Among 10 crystals of space group I4/mmm that contain fluorine, which one has a mean nearest-neighbour distance of 2.4230 Å, to within 0.0200 Å? Candidates are calculated one after the other with PBE in CP2K 2026.2.

The known values of mean atomic mass for the candidates are given below.

\begin{tabular}{lr}
\hline
candidate & mean atomic mass (u) \\
\hline
Cd2SnF6 & 50.84 \\
K2MgCrF6 & 26.85 \\
ZnPb2F6 & 65.97 \\
SrPb2F6 & 68.45 \\
Cs2RbF3 & 68.05 \\
CdPb2F6 & 71.20 \\
Na2Li3F5 & 16.18 \\
Bi2Cl5F & 76.78 \\
Sr2TiN2F2 & 41.30 \\
K2PdF4 & 37.23 \\
\hline
\end{tabular}

The selection of candidates is guided by earlier results for crystals of space group I4/mmm that contain fluorine, in which a higher mean atomic mass mostly goes with a larger mean nearest-neighbour distance.

1. Starting with K2MgCrF6, the result obtained is 2.1693 Å.
2. As the result is too low, a candidate with a higher mean atomic mass is taken next. For Cd2SnF6 (50.84 u), the calculation gives 2.4162 Å.

This is the crystal that was sought, and the search concludes here.